# Selecting by effective electron mass from a set of crystals that contain boron

Problem: among 11 crystals that contain boron, find one with an effective electron mass within 0.010 mₑ of 0.436 mₑ. Method: AM05, in SIESTA 5.4.2, calculating one candidate after another. From earlier calculations we already know the minimum direct gap of every candidate. These values are collected in the following table.

```
candidate    structure  minimum direct gap (eV)
LuBO3             R-3c                    5.383
BN            wurtzite                    8.314
InBO3             R-3c                    3.047
Al2GaBN4         I-42m                    2.994
InBN2             P3m1                    0.790
RbZn2BCl2O3        R32                    4.524
B4PN3            P-43m                    1.476
GaBSbP            P3m1                    0.953
AlBP2            P-4m2                    0.502
RbZn2BH2O3         R32                    4.479
Al2In3BN6           Cm                    1.102
```

We can be guided by a trend seen before in crystals that contain boron: those with a larger minimum direct gap mostly have a larger effective electron mass.

A calculation for Al2In3BN6 comes first and yields 0.193 mₑ. This is too low, so we turn to a crystal with a larger minimum direct gap: LuBO3, with 5.383 eV. It gives 0.473 mₑ. The linear estimate from the last two results is a minimum direct gap of about 4.817 eV. We take RbZn2BCl2O3, whose minimum direct gap of 4.524 eV is nearest, and obtain 0.491 mₑ. The result for RbZn2BCl2O3 moved away from the target, against the rule of thumb. So the minimum direct gap is not all that counts, and we continue. We are above the target, so we move to InBO3, with a smaller minimum direct gap of 3.047 eV. Its result is 0.442 mₑ. The result fits the target of 0.436 mₑ, so this is the crystal we wanted. In all, the search took four runs.